**A crystal with a chosen formation energy among crystals that contain aluminium**

I ask which of 14 crystals that contain aluminium has a formation energy of -0.4195 eV/atom, within 0.1000 eV/atom, and calculate the formation energy for one candidate at a time with MACE-MPA-0+D3(BJ) in MACE. For each candidate, the table gives its mean nearest-neighbour distance from earlier calculations.

```json
[
  {"candidate": "AlIn3Bi4", "structure": "P3m1", "mean nearest-neighbour distance (Å)": 2.85},
  {"candidate": "Al5As3P2", "structure": "R3m", "mean nearest-neighbour distance (Å)": 2.40},
  {"candidate": "Al2CdSiO6", "structure": "P-3m1", "mean nearest-neighbour distance (Å)": 1.84},
  {"candidate": "Al2InN3", "structure": "P3m1", "mean nearest-neighbour distance (Å)": 1.92},
  {"candidate": "MgZrAl2O6", "structure": "R32", "mean nearest-neighbour distance (Å)": 1.91},
  {"candidate": "ScAlN2", "structure": "P3m1", "mean nearest-neighbour distance (Å)": 1.94},
  {"candidate": "Al2GaIn2As5", "structure": "Cm", "mean nearest-neighbour distance (Å)": 2.48},
  {"candidate": "Al5BN6", "structure": "R32", "mean nearest-neighbour distance (Å)": 1.73},
  {"candidate": "Al4SbAsP2", "structure": "R3m", "mean nearest-neighbour distance (Å)": 2.40},
  {"candidate": "LaScAl2O6", "structure": "P-3m1", "mean nearest-neighbour distance (Å)": 1.93},
  {"candidate": "LuYAl2O6", "structure": "I-42m", "mean nearest-neighbour distance (Å)": 1.95},
  {"candidate": "YScAl2O6", "structure": "Imm2", "mean nearest-neighbour distance (Å)": 1.94},
  {"candidate": "LaScAl2O6", "structure": "R3", "mean nearest-neighbour distance (Å)": 1.97},
  {"candidate": "Al2In2Sb3As", "structure": "Pmm2", "mean nearest-neighbour distance (Å)": 2.62}
]
```

I choose candidates with the help of earlier results for crystals that contain aluminium: in these, the mean nearest-neighbour distance and the formation energy mostly rise together, so a larger mean nearest-neighbour distance points to a higher formation energy.

I start with Al2CdSiO6 and obtain -2.4081 eV/atom. The result stays under the target, so the next candidate should have a larger mean nearest-neighbour distance. For Al5As3P2, with 2.40 Å, I get -0.4800 eV/atom. With this result the crystal matches the target, and I stop.